Which biaxial strain in the (110) plane gives ZrTiPb2O6 (P4mm) a volume per atom of 13.349 Å³, within 0.030 Å³? Calculations with PBEsol in Quantum ESPRESSO 7.5 will tell us. The runs available to us cover -3.6, -2.4, -1.2 and 0 %, and nothing in between.

At 0 %, the first calculation comes out at 13.535 Å³.

Here is the reasoning. The value is too high, and stretching a crystal usually gives it more volume. Following that, we pick -1.2 % and get 13.330 Å³. Here the result is inside the tolerance, and the search is done after two runs.